Our task is to find the strain along [11-20] under uniaxial stress that brings the uniaxial stress of NaVS2 (R3m) to −1.0 GPa, within 0.1 GPa. Each trial is a calculation with SevenNet-0, run in SevenNet 0.13.0. The choice is restricted. Runs are possible at -2, -1, +1 and +2 %, and not at values in between.

The first run, at −1 %, gives −0.5 GPa. Here the result is too high. Since more stretching needs more tensile stress, we can tell where to look rather than guess. The next run uses −2 %, and it yields −1.0 GPa. That value is near enough to the target, so we stop after two runs.